Sought: a crystal among 11 films with (10-10) faces whose surface energy is 0.544 J/m², within 0.090 J/m². The surface energy is obtained with PBE in VASP 6.6.1, for one candidate at a time.

The following table lists the candidates together with their mean nearest-neighbour distance, taken from earlier calculations.

| candidate | crystal structure | film | mean nearest-neighbour distance (Å) |
|---|---|---|---|
| CuAuSb2(10-10) | P-3m1 | 11.3 Å | 2.679 |
| InAgO2(10-10) | R-3m | 4.8 Å | 2.066 |
| NbN(10-10) | NiAs type | 7.7 Å | 2.156 |
| InSb(10-10) | wurtzite | 8.1 Å | 2.834 |
| NaS(10-10) | P-62m | 11.1 Å | 2.470 |
| CuAuSn2(10-10) | P-3m1 | 11.2 Å | 2.691 |
| ZrHf2C3(10-10) | P-3m1 | 11.4 Å | 2.223 |
| AlAs(10-10) | wurtzite | 3.5 Å | 2.422 |
| TiNb2CN2(10-10) | P-3m1 | 10.7 Å | 2.060 |
| Ti4Al2CN(10-10) | P-3m1 | 7.9 Å | 2.229 |
| GaAlN2(10-10) | R-3m | 4.3 Å | 1.842 |

In the earlier results for films with (10-10) faces, the surface energy was mostly lower for crystals whose mean nearest-neighbour distance is larger. This trend guided the order in which candidates were examined.

The calculation for the first candidate, ZrHf2C3(10-10), yields 3.841 J/m².

The last value lies above the target. Moving to a larger mean nearest-neighbour distance, InSb(10-10) (2.834 Å) is calculated, and 0.296 J/m² is obtained.

A straight line through the last two results puts the target at a mean nearest-neighbour distance of about 2.791 Å. Of the remaining candidates, CuAuSn2(10-10) comes closest with 2.691 Å, and it gives 0.626 J/m².

A value of 0.626 J/m² is obtained for CuAuSn2(10-10), which meets the target after three runs.